**Matching a wanted band gap within crystals of 5 elements**

The task is to find, among 9 crystals of 5 elements, a crystal with a band gap of 1.417 eV to within 0.100 eV. Each candidate is calculated in turn with r2SCAN+D4 in VASP. The mean nearest-neighbour distance of each candidate is known from earlier calculations and is listed in the following table.

| candidate | mean nearest-neighbour distance (Å) |
|---|---|
| BaLaAgTeO6 (F-43m) | 2.15 |
| MgZn2GaInO6 (Pm) | 1.96 |
| NaCdCO3F (P-6m2) | 1.72 |
| ZnCd2HgSe2S2 (R3m) | 2.49 |
| RbCdCO3F (P-6m2) | 1.79 |
| AlGaIn2As2P2 (Pmm2) | 2.45 |
| GaSb3Te2Se2S2 (Cm) | 2.65 |
| AlGaIn2Te2Se2 (Pm) | 2.57 |
| Li4H4SeSO10 (P1) | 1.45 |

Earlier results for crystals of 5 elements show that those with a larger mean nearest-neighbour distance mostly have a smaller band gap, and this guided the choice of candidates.

The search starts with Li4H4SeSO10, for which the band gap is 5.162 eV. Since the result lies above the target, we turn to a crystal with a larger mean nearest-neighbour distance, namely ZnCd2HgSe2S2 (2.49 Å), which yields 0.547 eV. A linear estimate from the last two results places the target near a mean nearest-neighbour distance of 2.29 Å, so we take BaLaAgTeO6, the closest remaining candidate at 2.15 Å, which yields 0.782 eV. This is too low, so a crystal with a smaller mean nearest-neighbour distance comes next: MgZn2GaInO6, whose mean nearest-neighbour distance is 1.96 Å. It gives 1.398 eV. This is the crystal that was sought, and the search ends here.